Calculations with LDA in VASP are carried out at several values of the strain along [11-20] under uniaxial stress until the volume per atom of Si2GeSn (P3m1) lies within 0.04 Å³ of 23.69 Å³. The available runs are limited to the settings -3, -1.5, 0, +1.5 and +3 %.

A first run at 0 % gives 23.52 Å³. It is known that stretching a crystal usually gives it more volume. With the current value too low, the appropriate next setting is therefore +1.5 %, giving 23.69 Å³. That result lies within the tolerance, and the search is complete.